### The share of Zn replaced by Mg needed for a given density of Zn4CdTe5 (Cm)

The aim is a density of 4.37 g/cm³ for Zn4CdTe5 (Cm), within 0.07 g/cm³, by changing the share of Zn replaced by Mg. Each setting was calculated with PET-OMat-S, using UPET. Since the calculations can only be done at 0, 37.5, 50, 75 and 100 %, the question really comes down to which of these settings gets closest.

At 37.5 %, the starting point, the result is 4.88 g/cm³.

The value is too high, but a single run cannot show which way the setting should change. A second run at 0 % gives 5.44 g/cm³.

A straight line through the last two runs reaches the target at about 72 %. The nearest setting available is 75 %, which gives 4.36 g/cm³.

This is close enough to the target of 4.37 g/cm³, and the search ends after three runs.